This memo describes a search for the biaxial strain in the (0001) plane at which GaIn3Se3S (P3m1) has a minimum direct gap of 1.5 eV, within 0.1 eV. Each run is a calculation with HSEsol in VASP. Before these calculations, the structures were relaxed with PBE+D3(BJ). Runs are possible at -3, -1.5, 0 and +1.5 % and at no other setting.

Starting at 0 %, the calculation gives 1.1 eV. Since the result is too low and the direction is not known from a single run, we try +1.5 %. This gives 0.8 eV. A straight line through the last two runs reaches the target at about -2.0 %. The nearest available setting is -1.5 %, which gives 1.4 eV. With this result inside the tolerance, the search for 1.5 eV is complete after three runs.

The runs discussed so far are summarized below, in the sequence in which they were performed.

```
strain (%),minimum direct gap (eV)
0,1.1
1.5,0.8
-1.5,1.4
```